For InBN2 (P-4m2), the strain along [001] under uniaxial stress is varied until the volume per atom reaches 9.97 Å³ within 0.01 Å³. All runs use MS2 in VASP. Runs are available only at the following settings: -1.5, 0, +1.5 and +3 %.

The search starts at -1.5 %, where the result is 9.87 Å³.
It is known that stretching a crystal usually gives it more volume. As the value so far is too low, 0 % is the appropriate next setting. It yields 9.92 Å³.
The linear estimate from the last two runs is about +1.5 %. The run at +1.5 %, the closest available setting, gives 9.97 Å³.
The result matches the target 9.97 Å³ within the tolerance, so no further runs are needed.